The aim is to determine the pressure at which the volume per atom of MgZnO2 (Cm) reaches 11.343 Å³ to within 0.020 Å³. The question is addressed through calculations with r2SCAN in VASP. Runs were possible at 0, 2, 4 and 6 GPa only, and the discussion below is confined to these settings.

The search begins at 0 GPa, where the result is 11.816 Å³. At 2 GPa, the calculation gives 11.652 Å³. This setting was selected because the preceding value was too high and because pressure lowers the volume per atom. Linear estimation from the two latest runs suggests a setting of about 5.8 GPa. The nearest available choice, 6 GPa, is calculated next and yields 11.354 Å³. As this value is within the tolerance of the target, the search is concluded, having required three runs in total.